### Searching among crystals that contain molybdenum for a chosen Fermi velocity

Which of 15 crystals that contain molybdenum has a Fermi velocity of 5.425 ×10⁵ m/s, within 0.100 ×10⁵ m/s? To answer this, PBEsol calculations are run in Quantum ESPRESSO on one candidate after another. The geometries were taken from an earlier relaxation with PBE.

For all candidates the mean atomic mass is available in advance, as shown below.

| candidate | structure | mean atomic mass (u) |
|---|---|---|
| CoMoSi2 | P4/mmm | 52.76 |
| NbWMo | Fmm2 | 124.23 |
| VMoN2 | P-6m2 | 43.73 |
| TaWMo | Fmm2 | 153.58 |
| AgMo | Cmmm | 101.91 |
| NbMo | CsCl type | 94.43 |
| MoP | WC type | 63.46 |
| RuMoN2 | R-3m | 56.26 |
| HgMoSbN | P3m1 | 108.08 |
| TaMo | P4/nmm | 138.45 |
| WMoN2 | Pmm2 | 76.95 |
| MoN | WC type | 54.98 |
| WMo2 | Fmmm | 125.25 |
| TaMoN2 | Imm2 | 76.23 |
| CuMo2 | fluorite | 85.15 |

The choice was guided by a trend seen in earlier results for crystals that contain molybdenum, namely that a higher mean atomic mass mostly comes with a higher Fermi velocity.

The search begins with TaWMo, for which the calculation gives 7.486 ×10⁵ m/s. Since the result lies above the target, the next candidate should have a lower mean atomic mass. This is AgMo, with 101.91 u, and its calculation gives 5.440 ×10⁵ m/s. This value meets the target within the tolerance, so this crystal is the one being looked for.